Question: at which biaxial strain in the (100) plane does the density of Al5Cu3Ag2 (Cm) reach 5.984 g/cm³, within 0.009 g/cm³? I answer it with r2SCAN calculations in VASP 6.6.1. The settings available to me are -2.4, -1.6, -0.8 and 0 %, and no others.

The first setting I try is 0 %. Result: 5.922 g/cm³. The last result is too low, and stretching a crystal usually lowers its density. I therefore chose -1.6 % as the next setting. Result: 6.045 g/cm³. Drawing a straight line through the last two results, I expect the target near -0.81 %. I run the closest setting, -0.8 %, and get 5.982 g/cm³. This is close enough to 5.984 g/cm³, and the search ends.